# A screen of crystals of space group Pmm2 for a chosen maximum zone-centre phonon frequency without LO shift

Which of 9 crystals of space group Pmm2 has a maximum zone-centre phonon frequency without LO shift of 423.16 cm⁻¹, within 20.00 cm⁻¹? The maximum zone-centre phonon frequency without LO shift is calculated for one candidate at a time with PET-OMAD-S in UPET 0.3.1.

For all candidates, the mean atomic mass is available before the search begins. The values are as follows.

| candidate | mean atomic mass (u) |
|---|---|
| ZrNbN2 | 53.0 |
| GaIn3As2P2 | 78.2 |
| In3Ag3BiSb | 124.9 |
| In6Sb3AsP2 | 99.3 |
| Ta2WMoP4 | 95.7 |
| Ba2GaPO6 | 47.1 |
| AlGa3SbP3 | 56.4 |
| Ag3Hg3Sn2 | 145.3 |
| InB3Sb4 | 79.3 |

Previous results for crystals of space group Pmm2 point to a common trend, in which candidates with a higher mean atomic mass mostly have a lower maximum zone-centre phonon frequency without LO shift. This trend is used to pick the next candidate.

1. The first crystal to be calculated is Ag3Hg3Sn2, and the result is 142.02 cm⁻¹.
2. Since the value is too low, a candidate with a lower mean atomic mass is chosen next. This is In6Sb3AsP2, whose mean atomic mass is 99.3 u, and its result is 290.08 cm⁻¹.
3. The last two results, joined by a straight line, meet the target at a mean atomic mass of about 58.0 u. Of the remaining crystals, AlGa3SbP3 (56.4 u) is closest. It gives 411.17 cm⁻¹.

The search is complete after three runs, because this crystal matches the target within the tolerance.